I looked among 9 crystals that contain titanium for a refractive index at 589 nm with excitons of 1.62, within 0.03. The refractive index at 589 nm with excitons was calculated for one candidate after another, with G0W0+BSE in VASP. I had relaxed the crystal structures with r2SCAN before these calculations.

Values of the energy of the first bright exciton from earlier calculations are available for all candidates. They are listed here.

```
candidate	first bright exciton (eV)
CdTiO3 (R3c)	3.9
BaTiF6 (R-3m)	6.3
TiGeO4 (F-43m)	5.3
MgTiO3 (R3c)	5.1
TiO2 (Fd-3m)	4.7
TiZnO3 (R-3)	4.9
CaTiO3 (R3c)	4.6
TiGe3O8 (P-4m2)	5.6
Ti3GeO8 (P-4m2)	4.8
```

For crystals that contain titanium, earlier results indicate that a higher energy of the first bright exciton mostly goes with a smaller value of refractive index at 589 nm with excitons, and I chose the candidates with this in mind.

For the first candidate, MgTiO3, the refractive index at 589 nm with excitons is 2.11. That is too high, so I turned next to a crystal with a higher energy of the first bright exciton: BaTiF6, whose energy of the first bright exciton is 6.3 eV. It gives 1.61. This crystal is the one I was looking for.